Which of 12 crystals of space group P1 has a shear modulus of 101.0 GPa, within 1.0 GPa? The shear modulus is calculated for one candidate at a time with PET-OMat-S+D3(BJ) in UPET.

The mean nearest-neighbour distance of each candidate is known from earlier calculations and is listed in the table below.

```
candidate      mean nearest-neighbour distance (Å)
In2Cu2TeSeS2                                2.3885
Cd4AsPCl2                                   2.5309
Rb2Au2I3Cl3                                 2.6321
Mg5ZnHg2Se4S4                               2.4547
Mg3ZnTeSe3                                  2.5307
YTaBr7Cl                                    2.5350
MgZn2HgSe2S2                                2.4057
ZnCd4HgSe5S                                 2.5440
Cd2GeSnAsP3                                 2.4275
GeSeS                                       2.2909
Si3GeSn2C4                                  2.0069
In4Cu4TeSe3S4                               2.3779
```

For crystals of space group P1, earlier results suggest that the mean nearest-neighbour distance and the shear modulus mostly move in opposite directions. Candidates with a larger mean nearest-neighbour distance are therefore expected to have a lower shear modulus.

1. MgZn2HgSe2S2 is calculated first, and its shear modulus is 20.5 GPa.
2. The value is too low. We move to a smaller mean nearest-neighbour distance and take Si3GeSn2C4 (2.0069 Å), which gives 101.0 GPa.

The result matches the target of 101.0 GPa within the tolerance, and this crystal is the one sought. The search ends after two runs.